At which biaxial strain in the (11-20) plane does the band gap of ScBO3 (R-3c) reach 3.941 eV, within 0.010 eV? We answer this with PBE calculations in VASP. The choice of setting is limited to -2, -1, 0, +1 and +2 %.

The search begins at -1 %, which gives 4.146 eV.

The value is above the target. To find the direction, we run at +1 % and get 4.044 eV.

A straight line through the last two runs reaches the target at about +3.0 %. The nearest available setting is +2 %. It gives 3.948 eV.

The target is met within the tolerance, and the search is complete.

The following table gives every run in sequence.

<table>
<tr><th>strain (%)</th><th>band gap (eV)</th></tr>
<tr><td>-1</td><td>4.146</td></tr>
<tr><td>1</td><td>4.044</td></tr>
<tr><td>2</td><td>3.948</td></tr>
</table>